**Progress on a search of crystals of space group Pmn2_1 by maximum zone-centre phonon frequency without LO shift**

Which of the 11 crystals of space group Pmn2_1 reaches a maximum zone-centre phonon frequency without LO shift of 288.9 cm⁻¹, within 10.0 cm⁻¹? We answer this by calculating candidates one at a time with PET-OMat-S in UPET.

Previous calculations supply the bulk modulus of each candidate. They are summarised in the following table.

```
candidate   bulk modulus (GPa)
VCo2MoSi2                218.7
NbMnSi2                  167.0
TiCoGe2                  133.2
NiPt2Ge                  172.3
CuAgAs2Te2                46.9
ZrHfC                    164.1
MgCuSe2                   53.1
MnCoB2                   274.8
ZrTiSi2                  140.0
FeTeSe                   114.6
ZrCoSi2                  156.6
```

Among crystals of space group Pmn2_1, a higher bulk modulus has mostly gone together with a higher maximum zone-centre phonon frequency without LO shift in earlier results. That trend helps decide which candidate to try next. Our first calculation was for ZrCoSi2. Its maximum zone-centre phonon frequency without LO shift is 418.9 cm⁻¹. Too high. We therefore moved to a lower bulk modulus and took FeTeSe, with 114.6 GPa. It yields 275.1 cm⁻¹. A straight line through the last two results puts the target at a bulk modulus of about 118.6 GPa. Of the remaining candidates, TiCoGe2 (133.2 GPa) comes nearest, and it gives 287.7 cm⁻¹. That matches the target of 288.9 cm⁻¹ within the tolerance, and the search ends after three runs.